Picking from films that contain vanadium by density of states near the Fermi level

Search among 10 films that contain vanadium for a density of states near the Fermi level of 0.367 states/eV per atom, tolerance 0.020 states/eV per atom. Each candidate run separately with PBEsol in Quantum ESPRESSO. The table lists the mean nearest-neighbour distance for each candidate. These values come from earlier calculations.

| candidate | crystal structure | film | mean nearest-neighbour distance (Å) |
|---|---|---|---|
| V3S4(0001) | P6_3/m | 8.0 Å | 2.2560 |
| V2AsC(11-20) | P6_3/mmc | 7.7 Å | 2.1094 |
| VNi2(110) | Immm | 10.2 Å | 2.4291 |
| ZrV2N3(10-10) | P-3m1 | 10.5 Å | 1.9805 |
| NbVN2(11-20) | P-6m2 | 4.3 Å | 1.9878 |
| Sc2V(11-20) | P-6m2 | 11.7 Å | 2.7681 |
| Ti4VCN4(001) | Immm | 22.3 Å | 2.0642 |
| NbVO4(100) | P-42_1m | 9.4 Å | 1.8970 |
| NbV2Si6(001) | C222 | 12.8 Å | 2.4823 |
| TiVO4(010) | Cmmm | 13.0 Å | 1.8634 |

We pick using a trend seen before in films that contain vanadium. Those with a larger mean nearest-neighbour distance mostly have a higher density of states near the Fermi level. The trend is not assumed beyond films that contain vanadium.

Began with NbV2Si6(001), which gives 0.654 states/eV per atom. Over target, so smaller mean nearest-neighbour distance next. Candidate V2AsC(11-20), mean nearest-neighbour distance 2.1094 Å. Result: 0.873 states/eV per atom. V2AsC(11-20) does not follow the rule. Other factors besides mean nearest-neighbour distance matter. Going on. Over target, so smaller mean nearest-neighbour distance next. Candidate TiVO4(010), mean nearest-neighbour distance 1.8634 Å. Result: 0.373 states/eV per atom. So this crystal meets the target of 0.367 states/eV per atom. Search finished after three runs.